The question here is at which pressure the change in volume per atom of LuNbO4 (P-4m2) reaches -3.535 %, within 0.300 %. I answer it with calculations using PET-OMAD-S in UPET. Runs are possible only at the following settings: 1.5, 3, 4.5 and 6 GPa.

Starting at 4.5 GPa, the calculation gives -2.767 %. Too high so far. Since a single run gives no direction, a second one follows at 1.5 GPa, with -0.875 %. From the last two runs, a linear estimate gives 5.7 GPa. The closest setting available is 6 GPa, and it gives -4.434 %. Between 4.5 GPa and 6 GPa the result passes the target of -3.535 %, but neither of these two neighbouring settings lands within the tolerance. The nearest result is -2.767 %, from 4.5 GPa. A straight-line estimate puts the target at about 5.2 GPa.

For reference, here are all of these runs in the order they were carried out.

| pressure (GPa) | change in volume (%) |
|---|---|
| 4.5 | -2.767 |
| 1.5 | -0.875 |
| 6 | -4.434 |